# A worked search: matching a target band gap among crystals of three elements

Our question: among 12 crystals of three elements, which one has a band gap of 1.24 eV, to within 0.20 eV? Each candidate is calculated separately with PBEsol+SOC in GPAW 26.7.0. Before these calculations, the crystal structures had been relaxed with a different method, PBE. Before starting, it helps to list what we already know: the mean atomic mass of every candidate.

```
candidate,mean atomic mass (u)
La3AlC (Pm-3m),91
Hf4CuAu (C2/m),162
ZrSiC2 (P3m1),36
KAlF4 (I-4m2),24
GaAlN2 (P3m1),31
Pd2TeSe (P-6m2),105
KGaF4 (I-4m2),31
MgSnP2 (I-42d),51
Sc3AlN4 (Cmmm),27
Nb4AsP3 (C2),67
TiMoSe2 (P-3m1),75
GaInN2 (P3m1),53
```

Among crystals of three elements, earlier results show that the band gap is mostly smaller when the mean atomic mass is higher. This guides our choice of candidate. First up is TiMoSe2, for which we obtain 0.00 eV. We are below the target, so we go to MgSnP2, whose mean atomic mass of 51 u is lower. This gives 1.10 eV. We are now close enough to the target of 1.24 eV, and this crystal is the one we wanted.